Search of crystals of space group I-42d for a wanted band gap

For 10 crystals of space group I-42d, the aim was to find one with a band gap of 1.038 eV, within 0.070 eV. The band gap was obtained one candidate at a time, with rev-vdW-DF2 in CP2K. The crystal structures had been relaxed with PBEsol before these calculations were made.

Known values of the mean atomic mass for all candidates are listed below.

| candidate | mean atomic mass (u) |
|---|---|
| LiInSe2 | 70 |
| InCuSe2 | 84 |
| KInSe2 | 78 |
| GeS2 | 46 |
| LiGaTe2 | 83 |
| InAgSe2 | 95 |
| GaInP2 | 62 |
| ScCuSe2 | 67 |
| InAlN2 | 42 |
| In2SnPb | 139 |

Among crystals of space group I-42d, earlier results indicate that the band gap is mostly smaller where the mean atomic mass is higher. This served as a guide in the search.

The search was started with In2SnPb, which gave 0.000 eV. Too low, so the search moved to a lower mean atomic mass, choosing InAgSe2 at 95 u. It gave 0.000 eV. To bring the result up, GaInP2 was taken next, as its mean atomic mass of 62 u is lower. It gave 1.040 eV. This lies within the tolerance, and the search was stopped after three runs, with this crystal as the result.